At what biaxial strain in the (001) plane does the minimum direct gap of GaInP2 (P-4m2) reach 1.56 eV, to within 0.01 eV? We answer this with calculations using HSE06@PBE in GPAW 26.7.0. The crystal structures had been relaxed with PBE before these calculations were carried out. The set of available settings is limited to -2, -1, 0, +1 and +2 %.

A first run at −2 % yields 1.58 eV.

At the extreme setting the value is too high. With no setting further out to try, the search has to continue on the opposite side, and −1 % is the next candidate. Its result is 1.53 eV.

The search ends without a match. Settings −2 % and −1 % are neighbours and their results lie on either side of 1.56 eV, but both miss the tolerance. Of the two, −2 % comes closest with 1.58 eV. Joining the two results with a straight line gives an estimate of about −1.6 % for the target.